# Which of the crystals of four elements meets a set elastic constant C13

This search looked for an elastic constant C13 of 93 GPa, within 5 GPa, among 10 crystals of four elements. The elastic constant C13 was computed candidate by candidate with MACE-MPA-0 in MACE. For reference, the candidates' volumes per atom from earlier calculations were as follows.

| candidate | structure | volume per atom (Å³) |
|---|---|---|
| Ti4AlInC2 | P-6m2 | 14.54 |
| ScTaBO | P-6m2 | 11.82 |
| CsNaNb2O6 | P4/mmm | 13.71 |
| Ga2HgPb2O6 | R-3m | 17.66 |
| Zr2HfCrN4 | P4mm | 11.41 |
| HfCo6Si2Ge4 | P-6m2 | 12.90 |
| ScGaInSb3 | I4mm | 27.50 |
| LiSn2BiO6 | P4/mmm | 13.40 |
| CoNi2IrSi8 | R-3m | 13.85 |
| Ba2NbGaO6 | P4/mmm | 13.87 |

Earlier results for crystals of four elements showed that those with a larger volume per atom mostly had a lower elastic constant C13. This trend guided the choice of candidates.

First, ScGaInSb3 was calculated. Its elastic constant C13 came out as 20 GPa.

Below target, so the search moved to a smaller volume per atom: Ga2HgPb2O6 (17.66 Å³) gave 9 GPa.

For Ga2HgPb2O6, the value went the wrong way despite the rule of thumb. The volume per atom alone did not decide the outcome, and the search went on. Since the value fell short of the target, Zr2HfCrN4 was chosen for its smaller volume per atom of 11.41 Å³. Its result was 150 GPa.

Linear estimate of the volume per atom at the target: about 13.94 Å³. Nearest remaining candidate: Ba2NbGaO6 (13.87 Å³). Result: 90 GPa.

It matched 93 GPa within the tolerance, which identified it as the crystal looked for. The search took four runs.